## Finding a wanted formation energy among crystals of space group C222

Among 8 crystals of space group C222, one with a formation energy of −1.0343 eV/atom is sought. The tolerance is 0.0200 eV/atom. Candidates are calculated one after the other with SevenNet-0 in SevenNet.

Each candidate already has a calculated mean nearest-neighbour distance. The values are as follows.

```
candidate	mean nearest-neighbour distance (Å)
Cr2MoGe6	2.545
GeC2O6	1.424
Al6P5N	2.195
Ba2Si3Ge	2.707
In6P5N	2.431
Ga6P5N	2.258
NiAuSn8	2.747
Li4AuPd3Pb4	2.808
```

Earlier results cover crystals of space group C222. In them, a higher formation energy usually accompanies a larger mean nearest-neighbour distance. That trend guides which candidate comes next.

The search starts with In6P5N. The result is −0.0898 eV/atom. That is too high. The next candidate has a smaller mean nearest-neighbour distance. It is GeC2O6, with a mean nearest-neighbour distance of 1.424 Å. It gives −1.0267 eV/atom. The match is found. The search ends here, after two runs.